There are 14 crystals that contain gallium to choose from. We want one with a shear modulus of 8.5 GPa, give or take 2.0 GPa. Each candidate is calculated in turn with SevenNet-0 in SevenNet 0.13.0.

Past calculations have worked out the formation energy for each of these crystals. The table below collects them.

```
candidate	formation energy (eV/atom)
GaIn4Sb2As3 (Cm)	-0.1865
ScAlGa2O6 (R-3)	-2.5390
Gd3GaO6 (Cm)	-2.9636
Sc2GaInS6 (R3)	-1.1765
AlGaInAs3 (P3m1)	-0.3435
YGa3O6 (R3)	-2.2400
ZnGaAgSe3 (Cm)	-0.5291
Cs4GaB3Se12 (P1)	-0.6471
GaIn2Sb2As (P3m1)	-0.1536
Ga5SbP2N2 (R3m)	-0.0933
Mg10GaBi (C2)	-0.0370
MnGaNiRh (Pmmm)	-0.3615
GaIn3Sb2P2 (R3m)	-0.1536
ScAlGa6O12 (P1)	-2.1975
```

Among crystals that contain gallium, a higher formation energy mostly goes with a lower shear modulus, according to earlier results. The search uses this to pick the next candidate.

The search begins with AlGaInAs3. The calculation gives 22.1 GPa.

Too high. Mg10GaBi has a higher formation energy, namely -0.0370 eV/atom, so it comes next. It gives 7.2 GPa.

This is the crystal the search was looking for.